I searched 11 crystals that contain selenium for a maximum zone-centre phonon frequency without LO shift of 337.83 cm⁻¹, allowing 7.00 cm⁻¹. The calculations were made with PET-OMAD-S in UPET 0.3.1, one candidate after another.

The table below lists the mean atomic mass of each candidate, which was known beforehand:

| candidate | structure | mean atomic mass (u) |
|---|---|---|
| Pb4Se3S | P4/mmm | 137.22 |
| Y3CuTeSeS3 | P-6 | 70.33 |
| In3SbTe5Se | Cm | 118.32 |
| Cd2TeSe | P3m1 | 107.85 |
| Mo6SbSe8 | R-3 | 88.62 |
| Mg3ZnSe4 | R-3m | 56.77 |
| AlCd2AgSe4 | I-42m | 84.44 |
| CdPb4Se5 | I-4m2 | 133.61 |
| PdSe2 | Pa-3 | 88.12 |
| MgPb4TeSe4 | R3m | 129.66 |
| NbCu3Se4 | P-43m | 74.93 |

For crystals that contain selenium, earlier results indicate that the maximum zone-centre phonon frequency without LO shift is mostly lower where the mean atomic mass is higher. The choice of candidates followed this. The search began with Y3CuTeSeS3, which gave 359.29 cm⁻¹. This value is too high. A higher mean atomic mass was called for, so I chose AlCd2AgSe4, at 84.44 u, which gave 339.41 cm⁻¹. This is the crystal sought. The search took two runs in total.